Which of 15 crystals of space group Imm2 has a mean nearest-neighbour distance of 1.947 Å, within 0.040 Å? We calculate the mean nearest-neighbour distance for one candidate at a time, using PBE+D4 in CP2K 2026.2.

Each candidate comes with a known mean atomic mass, as listed here.

```
candidate   mean atomic mass (u)
NaGaCuS3                    42.1
In3AsN2                     74.6
ZnCd2Te2S                   96.2
AlIn2Sb2As                  95.8
Al3AsN2                     30.6
AlB3N4                      14.4
Al3AsP2                     36.3
Ga4PN3                      44.0
AlGa2As2N                   55.0
Al3GaInP5                   42.0
Ga3AsN2                     52.0
In3AsP2                     80.2
In3SbPN                     85.2
B4PN3                       14.5
NaAlCuS3                    34.9
```

We can make use of earlier results for crystals of space group Imm2. In those, the mean atomic mass and the mean nearest-neighbour distance mostly rise together, so a higher mean atomic mass points to a larger mean nearest-neighbour distance. First in line is Al3AsP2. The calculated mean nearest-neighbour distance is 2.376 Å. That is too high, so next we pick a crystal with a lower mean atomic mass: AlB3N4, at 14.4 u. It gives 1.499 Å. Drawing a straight line through the last two results, we expect the target near a mean atomic mass of 25.6 u. The closest remaining candidate is Al3AsN2 at 30.6 u, and it gives 1.987 Å. The result lies within the tolerance, so we have found the crystal we wanted after three runs.